The question here is at which number of layers the minimum direct gap of SnSeS (P3m1) reaches 1.19 eV, within 0.03 eV. I answered it with PBE+D3(BJ) calculations in PySCF 2.15.1. I could run the calculations only at the following settings: 1, 2, 3 and 4 layers.

At 3 layers, the first calculation yielded 0.99 eV. As the result was below the target and its direction of change was not yet known, I tried 4 layers next and obtained 0.78 eV. The last step went the wrong way, so I moved to 1 layer, on the other side, which gave 1.40 eV. Because the target lies between the results for 1 layer and 3 layers, the next setting was 2 layers, giving 1.19 eV. The target is met at 2 layers, with 1.19 eV.